Finding the biaxial strain in the (001) plane that gives B6AsP2N3 (Cm) the wanted density

Using MACE-MPA-0 in MACE, we look for the biaxial strain in the (001) plane at which the density of B6AsP2N3 (Cm) equals 3.605 g/cm³ to within 0.007 g/cm³. Keep in mind that calculations are available only at 0, +1, +2 and +3 %, so the answer has to be one of these settings.

We start at +2 % and obtain 3.558 g/cm³.

So far the result is too low. Recall that stretching a crystal usually lowers its density. Following that, we try 0 % next and obtain 3.658 g/cm³.

A straight line through the last two runs reaches the target at about +1.1 %. The nearest available setting is +1 %, which gives 3.607 g/cm³.

That is within the tolerance, which ends the search after three runs.